Minimum direct gap of crystals of space group R3m: locating a target value

Among 10 crystals of space group R3m, we look for one with a minimum direct gap of 1.98 eV, to within 0.10 eV. Candidates are calculated one after another with WC in SIESTA 5.4.2. Before these calculations, the structures were relaxed with PBEsol.

The candidates, with their known mean atomic mass:

| candidate | mean atomic mass (u) |
|---|---|
| AlBiO3 | 56.79 |
| AlB4N5 | 14.03 |
| SnPb4TeSe4 | 139.10 |
| Si4GeC5 | 24.50 |
| GaIn4P5 | 68.39 |
| YAl2InN4 | 39.21 |
| Li3AgPCl | 32.52 |
| Ga5As4P | 67.93 |
| ZnBe3Se2S2 | 39.31 |
| Si4SnC5 | 29.11 |

The choice is guided by earlier results for crystals of space group R3m: in these, a higher mean atomic mass mostly comes with a smaller minimum direct gap.

1. For Ga5As4P, the first candidate, the calculated minimum direct gap is 0.72 eV.
2. Since the value is below the target, we move to a lower mean atomic mass and take Si4SnC5, whose mean atomic mass is 29.11 u. The result is 1.99 eV.

This crystal meets the target 1.98 eV within the tolerance, so it is the one sought. The search ends after two runs.